### Search among crystals of space group Pm-3m for a crystal with a prescribed volume per atom

The question addressed was which of 10 crystals of space group Pm-3m attains a volume per atom of 21.32 Å³, within 0.60 Å³. The volume per atom was calculated successively for single candidates, using PBEsol+D3(BJ) with VASP. The following table lists the candidates together with their known mean atomic mass.

| candidate | mean atomic mass (u) |
|---|---|
| LaRh3C | 91.93 |
| Ga | 69.72 |
| Sr3SnO | 79.51 |
| Se | 78.97 |
| Sb | 121.76 |
| Mn3SnN | 59.51 |
| Au | 196.97 |
| B | 10.81 |
| As | 74.92 |
| P | 30.97 |

Among crystals of space group Pm-3m, a higher mean atomic mass has mostly been found together with a larger volume per atom in earlier results. The choice of the next candidate is guided by this. The first candidate was Sr3SnO, for which a volume per atom of 25.44 Å³ was obtained. A result above the target was obtained, so P was selected, having a lower mean atomic mass of 30.97 u. The calculation gave 13.70 Å³. A linear estimate from the last two results placed the target at a mean atomic mass of about 62.48 u. The nearest candidate left was Mn3SnN (59.51 u), which gave 10.91 Å³. Contrary to the rule of thumb, the result for Mn3SnN departed from the target. The mean atomic mass alone is thus insufficient as a guide, and the search was continued. Since the last result was too low, a candidate with a higher mean atomic mass was taken. For As (74.92 u), 18.78 Å³ was obtained. Drawing a straight line through the previous two results pointed to a mean atomic mass of about 79.89 u. Among those left, Se (78.97 u) was closest. Its result was 21.03 Å³. The target of 21.32 Å³ is thus met within the tolerance, and the search is concluded after five runs.